The question is this. At what strain along [11-20] under uniaxial stress does the volume per atom of LaCuO2 (R-3m) reach 18.32 Å³, within 0.01 Å³? We answer it with HSE06 calculations in the unnamed code. Runs are only possible at 0, +1, +2 and +3 %.

At 0 %, the starting point, the value is 18.08 Å³. The current value is too low. It is known that stretching a crystal usually gives it more volume. This points towards +1 %, which gives 18.16 Å³. On a straight line through the last two results, the target lies at about +3.0 %. At +3 %, the nearest available setting, we get 18.32 Å³. The result falls within the tolerance. No further runs are needed.